### Searching among crystals of space group R-3c that contain sulfur for a particular formation energy

I had 13 crystals of space group R-3c that contain sulfur and wanted one with a formation energy of -2.10 eV/atom, give or take 0.08 eV/atom. Using PBE in VASP, I calculated the formation energy for one candidate after another.

Here is the volume per atom of each candidate, as found in earlier calculations.

| candidate | volume per atom (Å³) |
|---|---|
| LuScS3 | 23.76 |
| In2S3 | 22.92 |
| Ba3ErVS6 | 25.60 |
| Ag3BS3 | 20.85 |
| Al2S3 | 17.52 |
| Fe2S3 | 13.76 |
| Ba3DyCrS6 | 25.65 |
| AlInS3 | 19.80 |
| Ba3DyFeS6 | 25.05 |
| Sm3V2Se6S2 | 24.62 |
| FeBS3 | 13.93 |
| Rh2S3 | 16.50 |
| LiBiS3 | 23.16 |

To pick the next candidate, I leaned on a pattern seen in earlier results for crystals of space group R-3c that contain sulfur: where the volume per atom is larger, the formation energy is mostly lower.

I began with In2S3 and got -0.52 eV/atom. That is too high, so next comes a crystal with a larger volume per atom: Ba3DyCrS6, with 25.65 Å³. It gives -2.13 eV/atom. That meets the target of -2.10 eV/atom, so this crystal is the one.